Strain along [0001] under uniaxial stress at which Zn2GeSnO6 (R3) attains the wanted mean nearest-neighbour distance

The strain along [0001] under uniaxial stress at which the mean nearest-neighbour distance of Zn2GeSnO6 (R3) reaches 1.9437 Å within 0.0006 Å is sought. It is determined by rigid-ion Morse calculations with LAMMPS. Only -1.5, 0, +1.5 and +3 % are supported as settings for new runs.

At +1.5 %, a value of 1.9393 Å is obtained. It is known that stretching a crystal usually moves its atoms apart. With the current value too low, +3 % was therefore chosen next, and 1.9438 Å was obtained. This result lies within the tolerance of the target value, so no further runs were made. An exact 1.9437 Å would correspond to about +2.97 %, as interpolated between the runs.